Finding the pressure that gives AlGa3B2N6 (Cm) a chosen lattice parameter a

LDA calculations in CP2K are used to find the pressure at which the lattice parameter a of AlGa3B2N6 (Cm) equals 10.94 Å to within 0.01 Å. Runs are available at 0, 2.5, 5 and 10 GPa and at no other settings.

The search opens with a run at 0 GPa, which gives 11.04 Å.
The value obtained so far is too high. Since pressure usually shortens the lattice parameters, the next run uses 5 GPa, which gives 10.98 Å.
Drawing a straight line through the last two points puts the target near 8.3 GPa. We run the closest available setting, 10 GPa, and obtain 10.91 Å.
Since 5 GPa and 10 GPa are neighbours among the available settings and the target of 10.94 Å lies between their results, there is nothing further to try. Neither result is within the tolerance. The nearer one belongs to 10 GPa, at 10.91 Å. Interpolating linearly between them, the target would be met at roughly 7.9 GPa.